# Dependence of the band gap of Zn2Cd4Te5Se (Pmm2) on biaxial strain in the (010) plane

A target band gap of 0.60 eV for Zn2Cd4Te5Se (Pmm2), within 0.01 eV, is approached by varying the biaxial strain in the (010) plane, with each run computed using revPBE+D3 in GPAW. The crystal structures had been relaxed beforehand with r2SCAN. The search was confined to the discrete settings 0, +0.8, +1.6 and +2.4 %.

The first run, at 0 %, gives 0.77 eV. The value from the first run at an extreme setting was found to be too high, which left settings on one side only. +0.8 % was taken next and gave 0.69 eV.

The target is estimated at roughly +1.70 % by a straight line through the last two points. The calculation is performed at the nearest available setting, +1.6 %, giving 0.60 eV. The result falls within the tolerance, and the search was terminated at this point.

Every run is reported in the table below in the order in which it was made.

| strain (%) | band gap (eV) |
|---|---|
| 0 | 0.77 |
| 0.8 | 0.69 |
| 1.6 | 0.60 |